**Target volume per atom of SrCuO2 (P4/mmm) and the corresponding strain along [001] under uniaxial stress**

The question is at which strain along [001] under uniaxial stress the volume per atom of SrCuO2 (P4/mmm) comes to 13.093 Å³, within 0.020 Å³. It was answered by calculations with HISS using the unnamed code. Runs are restricted to the settings -1.5, -0.75, 0, +0.75 and +1.5 %.

A first run was made at 0 % and gave 13.014 Å³.

The result up to this point was too low. This, together with the fact that stretching a crystal usually gives it more volume, led to +0.75 % being calculated next, and 13.090 Å³ was obtained. This meets the target of 13.093 Å³: at +0.75 %, 13.090 Å³ is obtained. The search required two runs.